# Search over biaxial strain in the (001) plane for a wanted mean nearest-neighbour distance of Si2GeN4 (Pm)

At which biaxial strain in the (001) plane does the mean nearest-neighbour distance of Si2GeN4 (Pm) reach 1.7830 Å within 0.0008 Å? Determined by calculations with GFN1-xTB in tblite 0.8.0. Only the settings -2, -1, 0, +1 and +2 % are available for runs.

First run at 0 % gives 1.7740 Å. The result is too low, and stretching a crystal usually moves its atoms apart. The search therefore continues with +1 %, giving 1.7783 Å. By a straight line through the last two runs, the target lies at about +2.1 %. Run at +2 %, the nearest available: 1.7826 Å. That matches 1.7830 Å within tolerance, and the search stops here, after three runs.